**MgHgH3F (Amm2): finding the pressure for a given lattice parameter c**

Target: a lattice parameter c of 6.84 Å for MgHgH3F (Amm2), within 0.03 Å. Variable: pressure. Method: PBEsol in ABINIT. Only the following settings are available: 0, 2, 4 and 8 GPa.

First run: 0 GPa, giving 7.13 Å. Because pressure usually shortens the lattice parameters and the current value is too high, the next setting to try is 4 GPa. This yields 6.90 Å. Right direction, too short a step. So 8 GPa is next. Result: 6.76 Å. The target of 6.84 Å sits between two neighbouring settings, 4 GPa and 8 GPa. Neither result is within the tolerance. The best available choice is 4 GPa, which gives 6.90 Å. A linear estimate places the target at about 5.7 GPa.